A survey of crystals that contain antimony in pursuit of a target maximum zone-centre phonon frequency without LO shift

The task is to find, among 8 crystals that contain antimony, one whose maximum zone-centre phonon frequency without LO shift equals 668.9 cm⁻¹ to within 20.0 cm⁻¹. Candidates are calculated one after another with CHGNet 0.3.0+D3(BJ), using the chgnet package. The table below lists the candidates together with their volume per atom, as obtained in earlier calculations.

```
candidate,structure,volume per atom (Å³)
GaSb,zinc blende,28.310
Ca2ScSbO6,I4/m,12.408
Sb2O3,Fd-3m,16.188
Li2TaSbO6,R3,11.127
BiSbTe3,R3m,32.486
GaAlSb2,R3m,28.503
Al4SbAsP2,Pmm2,22.352
Sb2Te3,R-3m,31.616
```

Among crystals that contain antimony, previous calculations indicate that a larger volume per atom usually goes with a lower maximum zone-centre phonon frequency without LO shift. This trend informs which candidate to examine next.

The first candidate is Al4SbAsP2, whose maximum zone-centre phonon frequency without LO shift comes out as 378.5 cm⁻¹. Too low, then. Moving to a smaller volume per atom leads to Ca2ScSbO6 (12.408 Å³), for which the calculation returns 793.6 cm⁻¹. A linear estimate from the last two results gives a volume per atom of about 15.395 Å³. Sb2O3 is nearest among those left. Its volume per atom is 16.188 Å³, and it gives 660.7 cm⁻¹. The result identifies this crystal as the one sought, which concludes the search.